We have 12 yttrium-doped crystals and want one with a change in volume per atom of 2.4 %, allowing 0.2 %. Calculations with PET-OMat-S in UPET 0.3.1 are made for one candidate at a time.

Earlier calculations give the following values of distance to the site's neighbours for the candidates.

| candidate | crystal structure | defect | mean distance to neighbours (Å) |
|---|---|---|---|
| NbW2 | cubic Laves | Y-doped, cell of 24 atoms | 3.1952 |
| BaPt2S3 | P4_12_12 | Y-doped, cell of 24 atoms | 3.4337 |
| CuScO2 | P6_3/mmc | Y-doped, cell of 32 atoms | 2.2415 |
| ZrTiO4 | P2/c | Y-doped, cell of 24 atoms | 2.3621 |
| LiZrAlPd | F-43m | Y-doped, cell of 32 atoms | 2.8247 |
| BaPd2As2 | I4/mmm | Y-doped, cell of 25 atoms | 3.4064 |
| ZrHfO4 | P2_1 | Y-doped, cell of 24 atoms | 2.2837 |
| LaB6 | Pm-3m | Y-doped, cell of 56 atoms | 3.0397 |
| ZrHf2SnO8 | Pmmm | Y-doped, cell of 24 atoms | 2.2334 |
| La2SO2 | P-3m1 | Y-doped, cell of 30 atoms | 2.3013 |
| SrCa3Mg8 | P3m1 | Y-doped, cell of 36 atoms | 3.6668 |
| Sc2GaIn3N6 | P4mm | Y-doped, cell of 48 atoms | 2.3845 |

For yttrium-doped crystals, earlier results suggest that distance to the site's neighbours and change in volume per atom mostly move in opposite directions. A candidate with a larger distance to the site's neighbours is therefore likely to have a smaller change in volume per atom, and we choose accordingly.

Starting with Y-doped NbW2, we obtain 1.5 %.

The value lies below the target. Moving to a smaller distance to the site's neighbours, we calculate Y-doped LiZrAlPd, whose distance to the site's neighbours is 2.8247 Å, and get 1.4 %.

The value for Y-doped LiZrAlPd lies further from the target, which the rule of thumb did not predict. So the distance to the site's neighbours is not all that matters, and we go on. Since we are below the target, we choose a crystal with a smaller distance to the site's neighbours. Y-doped Sc2GaIn3N6, at 2.3845 Å, gives 1.2 %.

The result for Y-doped Sc2GaIn3N6 moved away from the target, against the rule of thumb, so the distance to the site's neighbours is not all that counts. We continue the search. We fall short of the target, so the next candidate is Y-doped ZrHf2SnO8, with a smaller distance to the site's neighbours of 2.2334 Å. Its result is 2.8 %.

A linear estimate from the last two results points to a distance to the site's neighbours of about 2.2712 Å. Of those left, Y-doped ZrHfO4 is nearest at 2.2837 Å. It gives 1.6 %.

Too low, then, and so the next candidate should have a smaller distance to the site's neighbours. We take Y-doped CuScO2 (2.2415 Å) and find 2.4 %.

This value is within the tolerance, so this crystal is the one we wanted.